Searching for a wanted density across crystals of four elements

Among 11 crystals of four elements, we look for one whose density comes to 4.83 g/cm³, allowing 0.20 g/cm³ either way. We calculate the density with PBE in the unnamed plane-wave code, one crystal at a time. The following table gives the mean atomic mass of each candidate. These values are known before the search begins.

| candidate | structure | mean atomic mass (u) |
|---|---|---|
| BaPd2BiSb | Pmm2 | 136 |
| Zr2Pb2P3Cl3 | P-6m2 | 80 |
| Mg6Al3GaO12 | Cm | 22 |
| MgAlInS4 | Imma | 42 |
| TiNi2MoSi4 | P2/m | 47 |
| ZrTi3CrN5 | I4mm | 36 |
| Al6NiRh3Ru2 | Pmmm | 61 |
| HfNbCrN3 | P3m1 | 61 |
| ScAlCdO4 | R3m | 35 |
| NbWSi2Ge2 | Amm2 | 80 |
| NaMn2HO5 | Cm | 24 |

When we choose among the candidates, a pattern from earlier results helps. In crystals of four elements, those with a higher mean atomic mass mostly also have a higher density.

We begin the search with NbWSi2Ge2. The result is 8.78 g/cm³. The result is above the target. Moving to a lower mean atomic mass leads to Mg6Al3GaO12, whose mean atomic mass is 22 u. The calculation gives 3.36 g/cm³. The last two results define a straight line, and that line meets the target at a mean atomic mass of about 38 u. Of the remaining candidates, ZrTi3CrN5, with 36 u, is the best match. It gives 5.88 g/cm³. Joining the last two results with a straight line points to a mean atomic mass near 30 u. We choose ScAlCdO4, whose mean atomic mass of 35 u is closest, and get 4.86 g/cm³. That is within the tolerance, which means we have found the crystal we wanted.